# Which of the crystals of space group R3m has the wanted maximum zone-centre phonon frequency without LO shift

This search looks among 9 crystals of space group R3m for a maximum zone-centre phonon frequency without LO shift of 261.03 cm⁻¹, within 9.00 cm⁻¹, calculating one candidate at a time with PET-OMat-S in UPET.

From earlier calculations, the mean nearest-neighbour distance is known for every candidate:

| candidate | mean nearest-neighbour distance (Å) |
|---|---|
| Al3In2As3P2 | 2.4596 |
| GaIn3SbAs3 | 2.6341 |
| Al3In4As4P3 | 2.4911 |
| Cu4AgPdSn2 | 2.7042 |
| Zr2Co2BiSb | 2.6342 |
| Hg6PbS7 | 2.6109 |
| Cd3Hg2SeS4 | 2.5862 |
| NaInPI | 2.8602 |
| ScTaPd2Pb2 | 2.7343 |

In earlier results for crystals of space group R3m, crystals with a larger mean nearest-neighbour distance mostly show a lower maximum zone-centre phonon frequency without LO shift, and the candidates are chosen accordingly.

Starting with Cu4AgPdSn2, the maximum zone-centre phonon frequency without LO shift comes out as 170.42 cm⁻¹. Since the result is too low, Cd3Hg2SeS4 is chosen for its smaller mean nearest-neighbour distance (2.5862 Å). It gives 275.96 cm⁻¹. Using a straight line through the last two results, the target mean nearest-neighbour distance is about 2.6029 Å. Among the remaining candidates Hg6PbS7 is closest, at 2.6109 Å, and yields 261.90 cm⁻¹. Here the result falls within the tolerance, identifying this crystal as the one looked for.